Determination of the strain along [010] under uniaxial stress at which TiNiSi (Pnma) attains a specified transverse strain

Calculations with MACE-MPA-0 in MACE are carried out at several values of the strain along [010] under uniaxial stress until the transverse strain of TiNiSi (Pnma) lies within 0.1 % of 0.6 %. The settings open to calculation are restricted to -3, -1.5, +1.5 and +3 %.

The first calculation, at −3 %, yields 1.2 %.

The value so far is too high. Since a crystal that is stretched in one direction usually shrinks across it, the next setting is +1.5 %, which gives −0.5 %.

Linear estimation from the last two runs suggests −1.4 %. Taking the nearest available setting, −1.5 %, one obtains 0.6 %.

That result lies within the tolerance, and the search is complete.